## Adjustment of biaxial strain in the (0001) plane to reach a target mean nearest-neighbour distance in Zn2Cd4Se3S3 (P3m1)

The search concerns Zn2Cd4Se3S3 (P3m1) and asks which biaxial strain in the (0001) plane brings its mean nearest-neighbour distance to 2.4857 Å, within 0.0009 Å. The answer is obtained from PET-OMAD-S calculations in UPET 0.3.1. Calculations are available only at -0.75, 0, +0.75 and +1.5 %.

The search begins at +1.5 %, where the result is 2.4909 Å. Because stretching a crystal usually moves its atoms apart, a value that is too high points to +0.75 % as the next setting. This run gives 2.4854 Å. This is within the tolerance of the target, and the search ends here. If interpolated between the runs, a value of exactly 2.4857 Å is obtained at approximately +0.791 %.